The search varies the pressure until the change in volume per atom of InCuAg2 (P3m1) matches -10.6 % within 0.4 %, using PET-MAD-S 1.6 in UPET. Only the settings 4, 8, 12 and 16 GPa are available for this search.

At 8 GPa, the first calculation gives -7.6 %. This is above the target. One run does not show which way to move, so a second run follows at 16 GPa. It gives -12.6 %. By a linear estimate from the last two runs, the target lies at about 12.8 GPa. At the nearest setting, 12 GPa, the result is -10.4 %. This result is close enough to -10.6 %, and the search ends after three runs.